We sought the biaxial strain in the (001) plane at which the density of NaIO4 (I4_1/a) reaches 4.023 g/cm³, within 0.020 g/cm³, using optB88-vdW calculations in CP2K. Runs can be performed at -3, -1.5, 0, +1.5 and +3 %, and at no other setting.

A first calculation at 0 % yielded 4.090 g/cm³. So far the result is too high. It is known that stretching a crystal usually lowers its density. The search therefore moves to +3 %. There the value is 3.936 g/cm³. A straight line through the last two runs reaches the target at about +1.3 %. The nearest available setting is +1.5 %, which gave 4.011 g/cm³. This lies within the tolerance of the target value. No further runs are needed.

All runs are collected in the following table in chronological order.

```
strain (%),density (g/cm³)
0,4.090
3,3.936
1.5,4.011
```